**Selection of a crystal with a target minimum optical phonon frequency from crystals of space group I-42d**

The target is a minimum optical phonon frequency of 78.9 cm⁻¹, within 5.0 cm⁻¹, among 11 crystals of space group I-42d. The minimum optical phonon frequency is obtained for one candidate at a time from PBE calculations in VASP. The following table lists the mean nearest-neighbour distance of the candidates, taken from earlier calculations.

| candidate | mean nearest-neighbour distance (Å) |
|---|---|
| AlCuS2 | 2.2916 |
| ZnBeSe2 | 2.3117 |
| MgSiAs2 | 2.4489 |
| ZnBeO2 | 1.7559 |
| MgCdTe2 | 2.8288 |
| ZnBeS2 | 2.1817 |
| InCuTe2 | 2.6717 |
| AlCuSe2 | 2.4338 |
| MgSnN2 | 2.0996 |
| GeSe2 | 2.4024 |
| ZnSnAs2 | 2.5385 |

Earlier results for crystals of space group I-42d show that those with a larger mean nearest-neighbour distance mostly have a lower minimum optical phonon frequency. This guides the choice of candidates.

A first calculation for InCuTe2 yields 49.7 cm⁻¹. This is too low, so a crystal with a smaller mean nearest-neighbour distance is taken next: MgSiAs2, whose mean nearest-neighbour distance is 2.4489 Å. It gives 76.3 cm⁻¹. The result matches the target of 78.9 cm⁻¹, so this is the crystal that was looked for.